Using RPBE in SIESTA 5.4.2, we compute the formation energy of 11 crystals that contain tin one by one until a candidate reaches -2.33 eV/atom within 0.09 eV/atom.

The candidates and their known mean atomic mass are as follows.

```
candidate,structure,mean atomic mass (u)
HfNi2SnO6,R3,51.1
Ba4AlSn3,Pmm2,116.6
HfSnO4,P-4m2,60.2
Hf2TiSnO8,Cm,54.3
ZrTiSn2O6,Amm2,47.3
CuAuSn8,C222,121.0
Cu9Ag3Sn4,Pm,85.6
ZrSn3S8,R-3m,58.7
RbLaSn2O6,P4/mmm,55.8
SnSb7,R-3,121.4
SnPbSO2,P4/mmm,78.0
```

We select candidates using earlier results for crystals that contain tin, in which a higher mean atomic mass mostly accompanies a higher formation energy. For SnSb7, the first candidate, the calculation gives 0.12 eV/atom. The result lies above the target, which points to Hf2TiSnO8 with its lower mean atomic mass of 54.3 u. It yields -2.74 eV/atom. A straight line through the last two results puts the target at a mean atomic mass of about 63.9 u. Of the remaining candidates, HfSnO4 comes closest (60.2 u) and gives -2.29 eV/atom. This makes it the crystal sought, and the search stops here.